Which of these 10 crystals with the fluorite structure has a Fermi velocity of 1.44 ×10⁵ m/s, within 0.20 ×10⁵ m/s? Each candidate is calculated in turn, with PBEsol in FLEUR. The atomic positions and cells were relaxed with PBE before this step.

For each candidate the mean atomic mass is available in advance:

| candidate | mean atomic mass (u) |
|---|---|
| CoSi2 | 38 |
| NiMo2 | 84 |
| VO2 | 28 |
| CrSi2 | 36 |
| ZrSe2 | 83 |
| IrMo2 | 128 |
| CuMo2 | 85 |
| ZrH2 | 31 |
| AuBi2 | 205 |
| LuH2 | 59 |

Earlier data on crystals with the fluorite structure help here. Those with a higher mean atomic mass tend to have a higher Fermi velocity. So the mean atomic mass points to the next candidate.

The first candidate is ZrSe2. Its Fermi velocity comes out at 3.43 ×10⁵ m/s.

Since the result is too high, the next candidate has a lower mean atomic mass. This is LuH2, with 59 u. Its result: 7.11 ×10⁵ m/s.

For LuH2 the value went the wrong way. The rule of thumb failed here. The mean atomic mass is not the only factor. The search continues. Since the result is too high, the next candidate has a lower mean atomic mass. This is VO2, with 28 u. Its result: 1.40 ×10⁵ m/s.

The tolerance is met, so this is the crystal we wanted.